A crystal with the wanted electron affinity among films that contain zinc

Task: among 10 films that contain zinc, locate one whose electron affinity lies within 0.050 eV of 3.604 eV. Each candidate gets its own PBEsol calculation in GPAW 26.7.0.

Earlier calculations give the band gap for each candidate, listed in the table below.

```json
[
  {"candidate": "Zn3BeSeS3(11-20)", "crystal structure": "P3m1", "film": "7.5 Å", "band gap (eV)": 2.700},
  {"candidate": "Zn2PI(11-20)", "crystal structure": "R3m", "film": "6.0 Å", "band gap (eV)": 1.997},
  {"candidate": "Zn5Te4Se(010)", "crystal structure": "Cm", "film": "4.2 Å", "band gap (eV)": 2.419},
  {"candidate": "ZnCu2GeSe2S2(010)", "crystal structure": "Pmn2_1", "film": "13.2 Å", "band gap (eV)": 0.599},
  {"candidate": "Zn3HgS4(010)", "crystal structure": "Cm", "film": "9.6 Å", "band gap (eV)": 1.822},
  {"candidate": "ZnBe3Cd2Te3Se3(10-10)", "crystal structure": "P31m", "film": "18.3 Å", "band gap (eV)": 1.526},
  {"candidate": "ZnSiO3(11-20)", "crystal structure": "R3m", "film": "11.0 Å", "band gap (eV)": 2.600},
  {"candidate": "MgZn3S4(11-20)", "crystal structure": "P3m1", "film": "5.7 Å", "band gap (eV)": 2.874},
  {"candidate": "MgZnHF3(110)", "crystal structure": "Cmcm", "film": "13.5 Å", "band gap (eV)": 5.090},
  {"candidate": "MgZnSe2(10-10)", "crystal structure": "P6_3mc", "film": "10.6 Å", "band gap (eV)": 1.440}
]
```

Within films that contain zinc, earlier results show that a larger band gap mostly means a smaller electron affinity. The search relies on this rule for these crystals only.

The calculation for MgZn3S4(11-20), our first pick, gives 3.331 eV. We need a higher value and turn to Zn5Te4Se(010), with a smaller band gap of 2.419 eV. It returns 3.021 eV. The value for Zn5Te4Se(010) drifts away from the target. The band gap guides the search only in part, and we proceed. We need a higher value and turn to MgZnSe2(10-10), with a smaller band gap of 1.440 eV. It returns 4.652 eV. From the last two results, a straight line places the target at a band gap of about 2.069 eV. Zn2PI(11-20), with 1.997 eV, lies closest and yields 3.633 eV. This crystal fits 3.604 eV, so the search closes after four runs.